**Finding a crystal with a chosen band gap among crystals that contain magnesium**

The goal is to find which of 11 crystals that contain magnesium has a band gap of 1.908 eV, within 0.200 eV. The band gap is calculated with r2SCAN+D4 in the unnamed plane-wave code, one candidate at a time. We begin with known values. The following table gives the volume per atom of each candidate from earlier calculations.

| candidate | structure | volume per atom (Å³) |
|---|---|---|
| Ca3Mg3N4 | C2 | 14.98 |
| Mg5ZnS6 | R3 | 21.93 |
| MgSiO3 | Cmcm | 8.06 |
| MgZnGaAgS4 | I-4 | 21.03 |
| Mg3SeS2 | Cmcm | 18.43 |
| CaMg2As2 | P-3m1 | 23.06 |
| MgCdS2 | P3m1 | 23.78 |
| Mg2CdHg2Te5 | C222 | 34.31 |
| MgZn4O5 | C2/m | 9.55 |
| MgO | rock salt | 9.22 |
| Mg3Zn2CdTe6 | P31m | 31.83 |

Earlier results for crystals that contain magnesium show a trend. Those with a larger volume per atom mostly have a smaller band gap. We use this to guide the choice. I started with Mg5ZnS6. The calculation gives 3.878 eV. Since the value is too high, the search moves to a larger volume per atom. The next candidate is Mg3Zn2CdTe6, with 31.83 Å³. It gives 1.890 eV. This crystal meets the target. No further candidates need to be checked.